I looked for a crystal with a density of states near the Fermi level of 0.694 states/eV per atom, within 0.030 states/eV per atom, among 15 crystals of space group P-62m, working through them one at a time with LDA in CP2K. The following table gives the mean nearest-neighbour distance of all the candidates, as found in earlier calculations.

```
candidate	mean nearest-neighbour distance (Å)
Sc6NiTe2	2.7828
YGaTl	2.8130
LaZnNi	2.6897
Ni6BAs2	2.1947
Ni6BC2	1.9680
TiCrP	2.3590
Mo6Si2Ge	2.5323
Sc6FeTe2	2.7619
Ni6Sn2B	2.2221
ZnNiAg	2.4388
Sc6VTe2	2.7977
Ti3Co3Si2Ge	2.3736
Sc6CoTe2	2.7753
YGaSn	2.7229
Ti6Si2Ge	2.5530
```

For crystals of space group P-62m, earlier results show the mean nearest-neighbour distance and density of states near the Fermi level mostly rise together: where the mean nearest-neighbour distance is larger, the density of states near the Fermi level is mostly higher as well. That guided the choice.

My first choice was Sc6VTe2, and its density of states near the Fermi level turned out to be 0.755 states/eV per atom. That is too high, so next I took a crystal with a smaller mean nearest-neighbour distance: Sc6FeTe2, whose mean nearest-neighbour distance is 2.7619 Å. It gave 1.021 states/eV per atom. Sc6FeTe2 did not behave as the rule of thumb suggested and moved the result away from the target. Evidently the mean nearest-neighbour distance is not the whole story, and I kept going. To bring the value down, the next candidate needed a smaller mean nearest-neighbour distance, so I took ZnNiAg (2.4388 Å), which gave 0.423 states/eV per atom. A linear estimate from the last two results gives a mean nearest-neighbour distance of roughly 2.5852 Å, so I took Ti6Si2Ge, the nearest of those left at 2.5530 Å, and got 0.608 states/eV per atom. The value fell short, so I went on to LaZnNi, whose mean nearest-neighbour distance of 2.6897 Å is larger. It came out at 0.675 states/eV per atom. This is therefore the crystal the search was meant to find, reached after five runs.